Which shear strain between [100] and [001] gives SiGe5N8 (I-4) a band gap of 3.192 eV, within 0.020 eV? This is found by calculation, with HSE06@PBE in GPAW. The structures had been relaxed beforehand with PBE. The choice is restricted to 0, +2.25, +4.5 and +6.75 %.

The search begins at 0 %, which gives 3.377 eV. Since the first run sat at the edge of the available settings and its value was too high, the remaining settings all lie on one side. Of these, +4.5 % is tried next and gives 3.182 eV. That is within the tolerance, so the search ends here. By interpolation, the setting for exactly 3.192 eV is about +4.27 %.